At which pressure does the density of VHgPb3P4 (P-43m) reach 7.581 g/cm³, within 0.040 g/cm³? PBEsol calculations in the unnamed code answer this. Calculations are available only at the following settings: 0, 2, 4, 6 and 8 GPa.

A first run is made at 0 GPa. It gives 6.899 g/cm³.

The value so far is too low. Since pressure raises the density, the next run uses 2 GPa, which gives 7.140 g/cm³.

A straight line through the last two runs reaches the target at about 5.7 GPa. The nearest available setting, 6 GPa, gives 7.556 g/cm³.

The target of 7.581 g/cm³ is thus met within the tolerance, and the search stops here.